**Adjusting biaxial strain in the (10-10) plane to bring TaSi2 (P6_222) to a target density**

Question: at which biaxial strain in the (10-10) plane does the density of TaSi2 (P6_222) reach 9.023 g/cm³, within 0.010 g/cm³? I answer it with PBEsol calculations in VASP 6.6.1. Runs are possible at 0, +0.5, +1 and +1.5 % only, so I have to work with those points.

First run at 0 %: 9.165 g/cm³. Stretching a crystal usually lowers its density. With the current value too high, that points me to +1 %, and the run there gives 9.021 g/cm³. Done: +1 % gives 9.021 g/cm³, close enough to 9.023 g/cm³. Total: two runs. Interpolated between the runs, the value would be exactly 9.023 g/cm³ at roughly +0.986 %.